Using VASP 6.6.1 with r2SCAN, we searched for the pressure that brought the Fermi velocity of FeNi3 (R-3m) to 3.59 ×10⁵ m/s, within a tolerance of 0.01 ×10⁵ m/s. The crystal structures had been relaxed with PBEsol before these calculations. Only the settings 0, 3, 6, 9 and 12 GPa were available for the calculations.

The search began at 0 GPa, which gave 3.49 ×10⁵ m/s. With the first result too low at an end of the available range, all remaining candidates lay on a single side. 6 GPa was tried next and gave 3.54 ×10⁵ m/s.

A straight line through the last two runs reached the target at about 12.0 GPa. The nearest available setting, 12 GPa, gave 3.59 ×10⁵ m/s. The result was accordingly accepted as matching the target of 3.59 ×10⁵ m/s, and the search was stopped.